The aim is a bulk modulus of 218.80 GPa (within 3.00 GPa) among 11 crystals that contain carbon. PET-OMAD-S calculations in UPET treat one candidate at a time.

From earlier calculations, the formation energy of every candidate is already known and is given in the following table.

```
candidate	formation energy (eV/atom)
ZrTaWC3 (P3m1)	-0.55
ZrTi2C3 (Immm)	-0.86
Ta3Al4C6 (R-3m)	-0.33
SiC (zinc blende)	-0.27
Ta3VC4 (P2_1/m)	-0.63
Hf4VC5 (R-3m)	-0.88
Hf2TaNbC4 (I4/mmm)	-0.87
TaNb2MoC2 (P3m1)	-0.48
TaNb2WC2 (P3m1)	-0.46
CsRb3Pd2C4 (Cm)	0.08
Ta6SiC5 (C2/m)	-0.40
```

The choice of candidates relies on a trend from earlier results for crystals that contain carbon: a higher formation energy mostly goes with a lower bulk modulus. The calculation for ZrTi2C3 comes first and returns 241.33 GPa. A higher formation energy is needed, and Ta3VC4 (-0.63 eV/atom) is calculated next, returning 293.01 GPa. For Ta3VC4, the value departs from the target despite the guidance from formation energy. Other factors evidently matter, and the search goes on. Since the value is too high, Ta3Al4C6 is tried next, having a higher formation energy of -0.33 eV/atom. It yields 220.61 GPa. This crystal is the one sought, and the search ends after three runs.